Biaxial strain in the (0001) plane required for a target mean nearest-neighbour distance in MgZn2O3 (P3m1)

At which biaxial strain in the (0001) plane does the mean nearest-neighbour distance of MgZn2O3 (P3m1) reach 1.951 Å, within 0.001 Å? This is answered with PBEsol calculations in GPAW. Runs are available only at -3, -2, -1 and 0 %.

The first run, at −2 %, gives 1.958 Å. The result so far is too high, and stretching a crystal usually moves its atoms apart. This points to −3 %, which gives 1.951 Å. The result lies within tolerance. Total: two runs.